## Using strain along [001] under uniaxial stress to adjust the density of CaTe (rock salt)

The goal is a density of 4.445 g/cm³ for CaTe (rock salt), with a tolerance of 0.007 g/cm³. We vary the strain along [001] under uniaxial stress and calculate each case with WC in Quantum ESPRESSO 7.5. Not every setting can be computed. The runs are limited to -2, -1, 0, +1 and +2 %.

We start at -1 %. The result is 4.496 g/cm³.

Here the result is too high. Since stretching a crystal usually lowers its density, we can tell where to look rather than guess. The next run uses +1 %, and it yields 4.430 g/cm³.

The target lies between the results at -1 % and at +1 %. So the next run is at 0 %, between the two. It gives 4.463 g/cm³.

We have now tried 0 % and +1 %, which sit next to each other among the settings. Their results lie on either side of 4.445 g/cm³, but neither is close enough. The best we can report is +1 %, with 4.430 g/cm³. A straight line between the two points meets the target at roughly +0.5 %.